Finding the pressure that gives KYSn2O6 (Amm2) a chosen minimum direct gap

At which pressure does the minimum direct gap of KYSn2O6 (Amm2) reach 4.90 eV, within 0.03 eV? Calculations with GLLB-SC in GPAW 26.7.0 answer this. These calculations use structures previously relaxed with r2SCAN. The choice is limited to 0, 2.5, 5 and 7.5 GPa, since runs are possible only there.

The first run, at 0 GPa, gives 4.25 eV.

Too low at the end of the range: the first run leaves only one side to search. Running 5 GPa next gives 4.70 eV.

A straight line through the last two runs reaches the target at about 7.2 GPa. The nearest available setting, 7.5 GPa, gives 4.91 eV.

The result is within the tolerance, and no further run is needed.